For SiH (P-3m1) we seek the number of layers that brings its minimum direct gap to 2.39 eV, allowing a tolerance of 0.02 eV. The calculations are run with r2SCAN in GPAW. Before these calculations were made, each structure was relaxed using r2SCAN+D3(BJ). The settings at which a run can be made are 1, 2, 3 and 5 layers, and none besides.

The opening run is made at 3 layers, and it returns 2.48 eV. This is too high, and a single run cannot tell us which way to go, so a second run is made at 1 layer. It gives 2.72 eV.

The direction was wrong, so 5 layers, on the opposite side, comes next, giving 2.38 eV. This meets the target of 2.39 eV within the tolerance, and the search ends after three runs.